This search looks for the biaxial strain in the (001) plane at which YNi (Pnma) has a density of 5.944 g/cm³, within 0.009 g/cm³. Each run uses MACE-MPA-0 in MACE 0.3.16. Runs are available only at -1.6, -0.8, 0, +0.8 and +1.6 %.

The search starts at 0 %. The result is 6.042 g/cm³. The last result was too high. The next setting was chosen on the side indicated by a known effect. That effect is that stretching a crystal usually lowers its density. With +1.6 %, the value is 5.950 g/cm³. The search finished after two runs. The last result is within the tolerance.